**Identifying, among crystals of space group P4/mmm, a crystal with a given Debye temperature**

To find which of 12 crystals of space group P4/mmm reaches a Debye temperature of 350.0 K to within 10.0 K, candidates were calculated in turn using PET-MAD-S 1.6 as implemented in UPET.

Earlier calculations give the mean nearest-neighbour distance for each candidate, as shown below.

```json
[
  {"candidate": "CaMgS2", "mean nearest-neighbour distance (Å)": 2.740},
  {"candidate": "MgSnTeSe", "mean nearest-neighbour distance (Å)": 2.970},
  {"candidate": "NbMoC2", "mean nearest-neighbour distance (Å)": 2.212},
  {"candidate": "Ba2InSbO6", "mean nearest-neighbour distance (Å)": 2.185},
  {"candidate": "MgZn3Sb2S", "mean nearest-neighbour distance (Å)": 2.641},
  {"candidate": "TiTaRu2", "mean nearest-neighbour distance (Å)": 2.698},
  {"candidate": "ZnSnSeS", "mean nearest-neighbour distance (Å)": 2.762},
  {"candidate": "SrCdF4", "mean nearest-neighbour distance (Å)": 2.386},
  {"candidate": "BaHfZn2", "mean nearest-neighbour distance (Å)": 2.963},
  {"candidate": "NaSc2AgSe4", "mean nearest-neighbour distance (Å)": 2.718},
  {"candidate": "InCu2Au", "mean nearest-neighbour distance (Å)": 2.758},
  {"candidate": "NaAgF2", "mean nearest-neighbour distance (Å)": 2.396}
]
```

For crystals of space group P4/mmm, earlier calculations indicate that the Debye temperature is mostly lower where the mean nearest-neighbour distance is larger. The search made use of this. The initial candidate, ZnSnSeS, has a calculated Debye temperature of 272.0 K. Since the value falls short of the target, the next candidate is TiTaRu2, whose mean nearest-neighbour distance is smaller at 2.698 Å. Its result is 344.1 K. This crystal is therefore the one that was sought, and the search ended there.